The problem is to find the thickness of a film with (111) faces at which the mean nearest-neighbour distance of Ni2Si (antifluorite) reaches 2.2375 Å, within 0.0010 Å. Calculations with r2SCAN in VASP 6.6.1 are used to answer it. Runs may be carried out at 6.1, 9.1, 12.1 and 15.2 Å, and at no other settings.

Starting at 12.1 Å, we obtain 2.2522 Å. The result lies above the target. To learn in which direction to move, we make a second run at 9.1 Å and obtain 2.2496 Å. We have moved the right way but have not yet gone far enough. A run at 6.1 Å gives 2.2370 Å. This agrees with the target within the tolerance, and the search concludes.